# Searching crystals that contain aluminium for a target elastic constant C33

Goal: among 10 crystals that contain aluminium, one with an elastic constant C33 of 346 GPa, within 9 GPa. The elastic constant C33 is calculated per candidate with PET-OMat-S in UPET. For each candidate the formation energy is already known from previous calculations, as shown below.

```
candidate             formation energy (eV/atom)
Ti2TaAlC2 (P6_3/mmc)                      -0.781
La6AlPb (P4/mmm)                          -0.277
MnAl2CoPt4 (R-3m)                         -0.584
AlGa4P5 (I-4)                             -0.462
AlGaInSb3 (P6_3mc)                        -0.113
TiNbAl2Ni4 (R-3m)                         -0.532
Al2Ni7Si2 (P-6m2)                         -0.471
Al2CuAg (P4/mmm)                          -0.056
BeAl2SiN4 (I-42m)                         -1.330
Al3CoCu (I4mm)                            -0.291
```

Among crystals that contain aluminium, a higher formation energy has mostly gone with a lower elastic constant C33 in earlier results. The search uses this to choose candidates.

For MnAl2CoPt4, the first candidate, the calculation gives 265 GPa. The result falls short of the target. We pick a crystal with a lower formation energy, Ti2TaAlC2 at -0.781 eV/atom, and obtain 310 GPa. This is too low, so the next candidate has a lower formation energy: BeAl2SiN4, with -1.330 eV/atom. It gives 341 GPa. This crystal is the one that was looked for, and the search ends.